The aim is to find the strain along [110] under uniaxial stress that gives SiC (zinc blende) a transverse strain of 0.136 %, to within 0.030 %. Runs with PET-MAD-S 1.6 in UPET settle the question. Runs are available only at the following settings: -2, -1, +1 and +2 %.

A first run at +1 % yields −0.171 %. At this point the value is too low. We know that a crystal that is stretched in one direction usually shrinks across it. Following that, the next choice is −2 %, and the result is 0.297 %. A linear estimate from the last two runs points to about −1.0 %. The run is made at −1 %, the nearest available setting, and yields 0.142 %. That is within the tolerance, so the search ends here.